# Search over strain along [1-100] under uniaxial stress for a chosen volume per atom of TaCuN2 (R-3m)

For TaCuN2 (R-3m), the strain along [1-100] under uniaxial stress is varied until the volume per atom reaches 12.32 Å³ within 0.01 Å³. All runs use r2SCAN in VASP. The workflow accepts -3, -2, -1 and 0 % as settings and no others.

The first run, at 0 %, gives 12.42 Å³. −2 % is chosen next because the value is too high and stretching a crystal usually gives it more volume. The calculation returns 12.28 Å³. The last two runs define a straight line that meets the target at about −1.4 %. The nearest possible setting, −1 %, yields 12.35 Å³. Between −2 % and −1 % the result passes the target of 12.32 Å³, but both values stay outside the tolerance and no further setting is available. The best result is 12.35 Å³, at −1 %. A straight line through the two results reaches the target at about −1.4 %.